The biaxial strain in the (001) plane at which Ge4TeSe2S (Pm) attains a given effective hole mass

To determine the biaxial strain in the (001) plane at which Ge4TeSe2S (Pm) attains an effective hole mass of 0.37 mₑ, within 0.01 mₑ, a series of r2SCAN+rVV10 calculations was carried out in VASP 6.6.1. Before the calculations, the structures were relaxed with rev-vdW-DF2. Calculations are available only at -1, 0, +1 and +2 %, so the search is confined to these settings.

The value obtained at -1 %, the starting point, is 0.25 mₑ. With the first run placed at one end of the range of settings and its result too low, the remaining candidates all lay on one side, and the following run, at +1 %, gave 0.37 mₑ. That result falls within the tolerance, which brought the search to an end.